Calculations with PBE in the unnamed plane-wave code locate the biaxial strain in the (10-10) plane at which the density of Si7Ge5 (P3m1) comes to 3.596 g/cm³, accepting a deviation of 0.004 g/cm³. We compute this quantity only at -1.5, -1, -0.5 and 0 %.

We start at 0 % and obtain 3.568 g/cm³. Because stretching a crystal usually lowers its density and the present value is too low, we choose −0.5 % as the next setting. It gives 3.597 g/cm³. With this value inside the tolerance around the target of 3.596 g/cm³, the search concludes. Interpolating between the runs places a value of exactly 3.596 g/cm³ at about −0.483 %.